Searching films with (110) faces for a wanted ionisation energy

We want to find which of 15 films with (110) faces has an ionisation energy of 7.7 eV, within 0.2 eV. We calculate the ionisation energy for one candidate at a time with PBE in CP2K. We first relax all structures with PBEsol and then carry out the calculations on them.

Each candidate's band gap is known from earlier calculations. The values are as follows.

```
candidate      crystal structure                     film  band gap (eV)
CdTe(110)            zinc blende                    6.9 Å            1.7
AlP(110)                       –   10 Å, P at the surface            1.0
Sc3Al2N5(110)             I4/mmm                    4.3 Å            1.3
GaP(110)             zinc blende                   15.4 Å            1.1
ZnS(110)             zinc blende                    5.7 Å            2.4
ScTaO4(110)               I4_1md                    4.8 Å            4.4
Ga5In2N7(110)                  –  11 Å, In at the surface            0.3
Sc3In2N5(110)             I4/mmm                    9.1 Å            1.1
InP(110)             zinc blende                    8.3 Å            1.3
Zn2GeO4(110)               I-42d                    5.0 Å            2.5
Sn4PbSe5(110)             I4/mmm                    9.0 Å            0.2
Zn2SiO4(110)               I-42d                    5.0 Å            2.8
TaCrO4(110)               I4_1md                    7.0 Å            1.0
ScAlN2(110)               P4/mmm                    8.6 Å            1.4
SiS2(110)                  I-42d                    9.7 Å            2.4
```

Among films with (110) faces, a larger band gap mostly goes with a higher ionisation energy, according to earlier results. This guides which candidate I pick next. For the first candidate, ScAlN2(110), we obtain 3.7 eV. Since the last value is too low, the next candidate is Zn2SiO4(110), with a larger band gap of 2.8 eV. We obtain 7.6 eV. That is close enough to 7.7 eV, and the search ends with this crystal.